Matching a specified density among crystals that contain niobium

Target: density of 8.2 g/cm³, tolerance 0.1 g/cm³. Candidates: 11 crystals that contain niobium. Method: mBEEF. Program: VASP. Calculations are made one candidate at a time. Candidates and their known mean atomic mass:

| candidate | mean atomic mass (u) |
|---|---|
| Nb2C (CdI2 type) | 65.9 |
| Nb6AlGa (Pm-3) | 81.8 |
| Hf2Nb4C3 (C2/m) | 85.0 |
| HfNbO4 (P-42_1m) | 55.9 |
| TaNbBi2O8 (P2) | 68.3 |
| NbVMo2 (F-43m) | 83.9 |
| NbCo2Ru (P4/mmm) | 78.0 |
| Zr2NbSi2 (P4/mbm) | 66.3 |
| NbVMo2 (P4/mmm) | 83.9 |
| Nb3Al2Mo3 (R32) | 77.6 |
| Nb6AlPb (Pm-3) | 99.0 |

Earlier results for crystals that contain niobium show that those with a higher mean atomic mass mostly have a higher density. This guides the choice of candidates. Run 1, NbVMo2 (F-43m): 9.1 g/cm³. Above target. Selecting a lower mean atomic mass: Nb3Al2Mo3, mean atomic mass 77.6 u, result 8.1 g/cm³. The search is complete: the crystal sought has been identified after two runs.